### Adjustment of biaxial strain in the (110) plane to reach the required mean nearest-neighbour distance of BAs (zinc blende)

The task is to determine the biaxial strain in the (110) plane that brings the mean nearest-neighbour distance of BAs (zinc blende) to 2.051 Å within 0.002 Å. All runs use PBEsol in Quantum ESPRESSO. Calculations can be carried out for -1.2, 0, +1.2 and +2.4 % only, and at no other setting.

The search starts at 0 %, which gives 2.070 Å. Status: too high. Because stretching a crystal usually moves its atoms apart, the search moves to -1.2 %, which yields 2.050 Å. The result meets the target of 2.051 Å within tolerance. The search ends after two runs.